The aim is to identify, among 12 crystals of three elements, one with a minimum optical phonon frequency of 71.28 cm⁻¹ within 6.00 cm⁻¹. The candidates are calculated one after the other with PBEsol in CP2K 2026.2. Values of the volume per atom are available from earlier calculations for all candidates and are summarised in the following table.

```
candidate     structure  volume per atom (Å³)
Al2RhRu          P4/mmm                 13.29
PdSnCl6             R-3                 23.96
VMoSi      half-Heusler                 16.10
Hg4TeSe3          P-43m                 31.01
HfSiO4         I4_1/amd                 10.65
VMoN2             P-3m1                  9.22
LiAl2Ir         Heusler                 13.57
WMoO6              Cmm2                 13.91
NiPdGe2          Pmn2_1                 14.93
NiPdSi     half-Heusler                 14.22
Ti2SiGe            Pmma                 17.14
Ni2AgSn         Heusler                 14.52
```

Earlier results for crystals of three elements show that those with a larger volume per atom mostly have a lower minimum optical phonon frequency. This is used to guide the choice of candidates.

For the first candidate, LiAl2Ir, the calculation gives 208.09 cm⁻¹. A crystal with a larger volume per atom is needed because the last value is too high. The choice falls on PdSnCl6 (volume per atom 23.96 Å³), which gives 76.48 cm⁻¹. After two runs, PdSnCl6 is found to meet the target, with 76.48 cm⁻¹.